This entry records a search among 11 crystals that contain carbon for one with a transverse speed of sound of 2.9 km/s, to within 0.1 km/s. Candidates are calculated one after another using PET-MAD-S 1.6 in UPET.

For each candidate, the volume per atom is available from earlier work and is summarised here.

| candidate | structure | volume per atom (Å³) |
|---|---|---|
| HfSn5C6 | P31m | 16.06 |
| VWCN | P3m1 | 9.67 |
| Ti4AlBiC2 | P-6m2 | 14.96 |
| Ge9C | R3m | 20.66 |
| HfTiCN | P3m1 | 10.96 |
| NbWC | P4/nmm | 13.07 |
| VMoC | I-4m2 | 11.87 |
| Ta3MoC4 | Pm-3m | 10.91 |
| Si3Ge4Sn2C | R3m | 21.77 |
| Y2Re4SiGeC2 | Amm2 | 15.71 |
| LaYB4C4 | P4/m | 11.01 |

Earlier results for crystals that contain carbon show that those with a larger volume per atom mostly have a lower transverse speed of sound. This trend guides the choice of candidates here.

Starting with Si3Ge4Sn2C, the result was 2.6 km/s. The result falls short of the target. The next candidate is therefore HfSn5C6, whose volume per atom is smaller at 16.06 Å³. Its result was 3.2 km/s. The value lies above the target. The next calculation was for Ge9C, which has a larger volume per atom (20.66 Å³), and the result was 2.9 km/s. This identifies the crystal in question, and no further candidates were examined.